**Finding the right biaxial strain in the (0001) plane for the density of MnFeNi9Pt (P3m1)**

Our aim was to tune the biaxial strain in the (0001) plane until the density of MnFeNi9Pt (P3m1) came within 0.02 g/cm³ of 10.66 g/cm³. All runs were done in VASP with PBEsol. The calculations could be done at -2.4, -1.6, -0.8 and 0 % only.

The first run, at 0 %, gives 10.42 g/cm³.

Since stretching a crystal usually lowers its density and our value was too low, it made sense to try -1.6 % next. That run gave 10.66 g/cm³. That lies within the tolerance of the target, so no more runs are needed.